The aim is to find, among 12 crystals that contain lithium, one with a formation energy of -0.5976 eV/atom to within 0.0900 eV/atom. Each candidate is calculated in turn with PBE in VASP. Below is the mean nearest-neighbour distance of each candidate, as obtained in earlier calculations.

\begin{tabular}{lr}
\hline
candidate & mean nearest-neighbour distance (Å) \\
\hline
LiAlTe2 (R3m) & 2.609 \\
Na2LiInP2 (P-4m2) & 2.734 \\
NaLiS2 (P-6m2) & 2.468 \\
NaLiNb2O6 (R3) & 1.972 \\
LiScMn2O4 (Pmmm) & 2.000 \\
LiY3Zn2Pd2 (R-3m) & 2.779 \\
LiOsPb2O6 (Fm-3m) & 2.105 \\
LiY2Zn8In (Pmmm) & 2.693 \\
Li2BiSbS4 (Pmma) & 2.689 \\
LiBO2 (I-42d) & 1.613 \\
LiBiS3 (R-3c) & 2.456 \\
Li2NbV3O8 (R-3m) & 1.974 \\
\hline
\end{tabular}

The choice is guided by earlier results for crystals that contain lithium: where the mean nearest-neighbour distance is larger, the formation energy is mostly higher as well.

The first result, for NaLiNb2O6, is -2.5666 eV/atom.

This is too low, so the next candidate has a larger mean nearest-neighbour distance: LiY3Zn2Pd2, with 2.779 Å. It gives -0.3329 eV/atom.

From the last two results, a linear estimate points to a mean nearest-neighbour distance of roughly 2.683 Å. Among those left, Li2BiSbS4 is closest with 2.689 Å. It returns -0.6495 eV/atom.

This crystal falls within the tolerance and is therefore the match. The search took three runs.